**Search for a specified ionisation energy in films with (11-20) faces that contain oxygen**

Which of 11 films with (11-20) faces that contain oxygen has an ionisation energy of 5.4 eV, within 0.1 eV? We answer this by calculating the ionisation energy of one candidate after another with r2SCAN+rVV10 in VASP. Prior to these calculations, the structures were relaxed with PBEsol. For each candidate, the band gap from earlier calculations is given below.

```
candidate              crystal structure                    film  band gap (eV)
KCaCO3F(11-20)                         –   8 Å, O at the surface          4.560
Li2Ga2S3O(11-20)                       –   8 Å, O at the surface          2.709
YCuO2(11-20)                        R-3m                   7.0 Å          2.403
SrCaO2(11-20)                      P-6m2                   8.5 Å          1.276
Mg3Zn5Sn2O10(11-20)                    –  8 Å, Sn at the surface          2.162
GaBiO3(11-20)                        R3c                   5.5 Å          2.786
Al2CO(11-20)                       P-6m2                   5.2 Å          2.119
K3Ca3C3S2O7F3(11-20)                   –   8 Å, S at the surface          3.910
MgO(11-20)                      wurtzite                   9.9 Å          3.692
K3Ca3Se2C3O7F3(11-20)                  –  8 Å, Se at the surface          3.264
MgZnO2(11-20)                          –  8 Å, Mg at the surface          1.358
```

Earlier results for films with (11-20) faces that contain oxygen link a larger band gap to a higher ionisation energy in most cases, and the candidates are chosen accordingly.

The first candidate is SrCaO2(11-20), with a calculated ionisation energy of 2.5 eV.

The value is too low. We therefore turn to K3Ca3C3S2O7F3(11-20), whose band gap is larger at 3.910 eV, and obtain 5.8 eV.

A straight line through the last two results puts the target at a band gap of about 3.591 eV. Of the remaining candidates, MgO(11-20) comes nearest (3.692 eV), and it gives 5.9 eV.

The result for MgO(11-20) does not follow the expected trend and moves away from the target. The band gap is therefore not the sole influence, and further candidates are calculated. To lower the result, we select K3Ca3Se2C3O7F3(11-20), with a smaller band gap of 3.264 eV. Its value is 5.3 eV.

With a result matching 5.4 eV, this crystal is the one sought, identified after four runs.